Pressure and the band gap of Ti3SnPb2O9 (P4/mmm)

At which pressure does the band gap of Ti3SnPb2O9 (P4/mmm) reach 1.334 eV, within 0.004 eV? PBE calculations in VASP are used to find out. Runs are available only at 0, 2, 4 and 8 GPa.

The search starts at 0 GPa, where the value is 1.354 eV. The starting run, at the edge of the range, returned a value above the target. This leaves settings on a single side. The run with 4 GPa follows and yields 1.312 eV. From the last two runs, a straight line places the target at roughly 1.9 GPa, so the nearest available setting, 2 GPa, is run next and gives 1.333 eV. This is within the tolerance, and the search ends.